The thickness of a film with (10-10) faces at which GaAs (wurtzite) attains a given mean nearest-neighbour distance

The question is at which thickness of a film with (10-10) faces the mean nearest-neighbour distance of GaAs (wurtzite) reaches 2.4546 Å, within 0.0030 Å. Calculations with SevenNet-l3i5 in SevenNet answer it. Runs could be performed at 3.5, 6.9, 10.4 and 13.9 Å and at no other settings.

At 6.9 Å, the first run yields 2.4223 Å. Since the value is too low and one run leaves the direction open, the next run is at 10.4 Å, giving 2.4426 Å. Since the last step fell short in the right direction, the next run goes on to 13.9 Å and gives 2.4535 Å. This lies within the tolerance, and the search ends after three runs.